Which of 12 point defects in crystals that contain nitrogen has a defect formation energy of 2.120 eV within 0.500 eV? Candidates are calculated one after the other with r2SCAN in VASP.

Values of outward shift of the neighbours for each candidate, from earlier calculations, are listed below.

| candidate | crystal structure | defect | mean outward shift of neighbours (Å) |
|---|---|---|---|
| W2MoN3 | Amm2 | Mo-on-W antisite (site 2 of 2), cell of 30 atoms | 0.032 |
| Nb2CN | Imm2 | N-on-C antisite, cell of 32 atoms | 0.002 |
| ScInN2 | Pmm2 | In-on-Sc antisite (site 3 of 3), cell of 24 atoms | 0.036 |
| Sc2AlIn2N5 | C2/m | N vacancy (next to 2 In and 4 Sc), cell of 29 atoms | -0.006 |
| Al2GaN3 | Cm | Al vacancy (site 4 of 4), cell of 35 atoms | 0.213 |
| TiNb7N8 | Pmm2 | N vacancy (site 1 of 4), cell of 31 atoms | 0.013 |
| SrN2 | I4/mmm | Sr vacancy, cell of 23 atoms | 0.047 |
| Ge3N4 | P31c | N vacancy (site 3 of 4), cell of 27 atoms | -0.091 |
| Nb3CN2 | Immm | Nb vacancy (site 1 of 2), cell of 29 atoms | 0.049 |
| Zn4Si3GeN8 | P1 | Zn vacancy (site 1 of 4), cell of 31 atoms | 0.125 |
| Si5GeN8 | Pm | Si vacancy (site 3 of 5), cell of 27 atoms | 0.137 |
| TiMoN2 | P6_3/mmc | Ti-on-Mo antisite, cell of 32 atoms | -0.007 |

The selection uses a trend from earlier results for point defects in crystals that contain nitrogen: where the outward shift of the neighbours is larger, the defect formation energy is mostly higher.

The search starts with the N-on-C antisite in Nb2CN, which gives -2.221 eV.

Below target. Next is the Zn vacancy in Zn4Si3GeN8, with a larger outward shift of the neighbours (0.125 Å). Result: 5.201 eV.

From a straight line through the two most recent results, the target lies at an outward shift of the neighbours of about 0.074 Å. The next run is therefore the Nb vacancy in Nb3CN2 (outward shift of the neighbours 0.049 Å), giving 1.335 eV.

The search terminates here, after three runs, with no crystal found. The current results, read against the search rule, indicate an outward shift of the neighbours between 0.049 Å and 0.125 Å for the wanted crystal. No remaining candidate has an outward shift of the neighbours within these limits. The closest computed value was 1.335 eV, for the Nb vacancy in Nb3CN2.